Among 13 crystals with the hcp structure, the aim is to find one whose elastic constant C13 is 67.8 GPa, within 8.0 GPa. Each candidate is calculated in turn with PBE using VASP.

Earlier calculations give the volume per atom of each candidate, as listed below.

| candidate | volume per atom (Å³) |
|---|---|
| Co | 10.8 |
| Pd | 15.4 |
| Sc | 24.6 |
| Os | 14.3 |
| Tl | 31.5 |
| Hf | 22.5 |
| Au | 18.0 |
| Cu | 12.0 |
| In | 27.7 |
| Tc | 14.4 |
| Ni | 10.9 |
| Ir | 14.6 |
| Zr | 23.4 |

For crystals with the hcp structure, earlier results suggest that the elastic constant C13 is mostly lower where the volume per atom is larger. The choice of candidates follows this trend.

The first candidate is Cu, with an elastic constant C13 of 85.6 GPa. That is too high, so a crystal with a larger volume per atom comes next: Os, whose volume per atom is 14.3 Å³. It gives 226.3 GPa. With Os, the value moved the wrong way despite the rule of thumb, showing that the volume per atom alone does not decide the outcome. The search continues from here. To bring the value down, a crystal with a larger volume per atom is chosen: In, at 27.7 Å³. It gives 27.8 GPa. A straight line through the last two results puts the target at a volume per atom of about 25.0 Å³. Among the crystals left, Sc comes nearest, at 24.6 Å³, and gives 28.2 GPa. That is too low, so a crystal with a smaller volume per atom comes next: Hf, whose volume per atom is 22.5 Å³. It gives 68.6 GPa. This crystal is the one that was looked for, so the search ends after five runs.